From a set of 10 crystals of space group P2_1/m, a crystal with a formation energy of −0.27 eV/atom is sought, with a tolerance of 0.03 eV/atom. The formation energy is computed for one candidate at a time using PET-OMAD-S in UPET 0.3.1.

The following table gives the volume per atom of each candidate, taken from previous calculations.

| candidate | volume per atom (Å³) |
|---|---|
| TiMo | 15.5 |
| InBiS2 | 26.2 |
| HfSi2N4 | 12.2 |
| CuAg2Sn | 16.7 |
| Si2SnN4 | 12.4 |
| Pt2TeS | 20.2 |
| PdPtSi2 | 14.7 |
| Pb3TeSe2 | 30.0 |
| Si2PbN4 | 13.0 |
| HfTi3Si4 | 15.1 |

The selection of candidates is guided by earlier results for crystals of space group P2_1/m, in which a larger volume per atom mostly goes with a higher formation energy.

The search begins with Si2PbN4. Its formation energy is calculated to be −0.36 eV/atom.

Being below the target, this result points to a crystal with a larger volume per atom. PdPtSi2, whose volume per atom is 14.7 Å³, gives −0.69 eV/atom.

The outcome for PdPtSi2 runs against the rule of thumb, as it moves away from the target. The volume per atom is therefore not a complete guide, and further candidates are considered. Being below the target, this result points to a crystal with a larger volume per atom. Pt2TeS, whose volume per atom is 20.2 Å³, gives −0.29 eV/atom.

The value agrees with the target of −0.27 eV/atom within the tolerance, so this crystal is the one being looked for.